**Finding the share of Ga replaced by B that gives AlGa3P4 (P-43m) a target density**

At what share of Ga replaced by B does the density of AlGa3P4 (P-43m) come to 3.57 g/cm³, within 0.04 g/cm³? To find out, we ran PBE calculations in CP2K at several settings. Only the settings 0, 33.3, 66.7 and 100 % are available for runs, so the search is limited to these.

A first run at 66.7 % comes out at 3.14 g/cm³. Since the value is too low and one point alone gives no direction, we try 33.3 % next, which yields 3.40 g/cm³. A linear estimate based on the last two runs suggests about 11 %, so the next run is at 0 %, which comes out at 3.57 g/cm³. This lies within the tolerance of the target, so the search ends here, after three runs.

The runs discussed so far are summarised below, from first to last.

| share replaced (%) | density (g/cm³) |
|---|---|
| 66.7 | 3.14 |
| 33.3 | 3.40 |
| 0 | 3.57 |